Target: a density of 3.5 g/cm³, within 0.1 g/cm³, among 12 crystals that contain arsenic. Candidates are run one by one with LDA in CP2K 2026.2.

Known mean atomic masses of the candidates:

\begin{tabular}{lrr}
\hline
candidate & structure & mean atomic mass (u) \\
\hline
In7SbAs6 & I-4m2 & 98.2 \\
LaAs & zinc blende & 106.9 \\
AlIn3As4 & Pmmm & 83.9 \\
Mg4As2Se & P4/mmm & 46.6 \\
FeAgAs & P4/nmm & 79.5 \\
Al5InSb5As & Pm & 77.8 \\
Al3GaSb2As2 & Pm & 68.0 \\
In4As3P & Amm2 & 89.4 \\
Al3GaAsP3 & R3m & 39.8 \\
Al2AsP & R3m & 40.0 \\
AlIn3Sb3As & R3m & 101.5 \\
GaIn2AsP2 & I-4m2 & 72.7 \\
\hline
\end{tabular}

Earlier results for crystals that contain arsenic show that those with a higher mean atomic mass mostly have a higher density. This guides the choice here.

Calculated first, AlIn3Sb3As has a density of 5.5 g/cm³. Above the target. A lower mean atomic mass is tried with GaIn2AsP2 (72.7 u), which gives 5.0 g/cm³. Too high, so next is Mg4As2Se, with its lower mean atomic mass (46.6 u). It comes out at 3.5 g/cm³. This is the crystal that was sought, and the search ends.